We determine, with PBE in VASP 6.6.1, the biaxial strain in the (100) plane at which SiGeN2O (Cc) attains a minimum direct gap of 3.46 eV to within 0.01 eV. The accessible settings are restricted to 0, +0.5, +1 and +1.5 %.

Starting at 0 % gives 3.65 eV. The opening run at an extreme setting came out too high, which leaves settings on one side only. At +1 %, the value is 3.53 eV. The last two results, joined by a straight line, meet the target near +1.58 %. At +1.5 %, the closest available setting, the value is 3.46 eV. The result lies within tolerance, so the search stops after three runs.

The table below lists every run in chronological order.

| strain (%) | minimum direct gap (eV) |
|---|---|
| 0 | 3.65 |
| 1 | 3.53 |
| 1.5 | 3.46 |